Here the question is at what pressure the mean nearest-neighbour distance of Al3InN4 (P-43m) comes to 1.9437 Å within 0.0010 Å, and it is answered by PBE calculations run in VASP 6.6.1. At 0, 1.5, 3 and 4.5 GPa, and at no other setting, runs could be performed.

A value of 1.9526 Å is obtained in the first run, at 0 GPa. It is known that pressure usually brings the atoms closer together. With the current value too high, 1.5 GPa is chosen next and yields 1.9470 Å. The linear estimate based on the last two runs is about 2.4 GPa. Running at the nearest available setting, 3 GPa, yields 1.9416 Å. Although 1.9437 Å falls between the results for the neighbouring settings 1.5 GPa and 3 GPa, neither comes within the tolerance. Of the two, 3 GPa is closer, giving 1.9416 Å. Interpolating linearly between them places the target at about 2.4 GPa.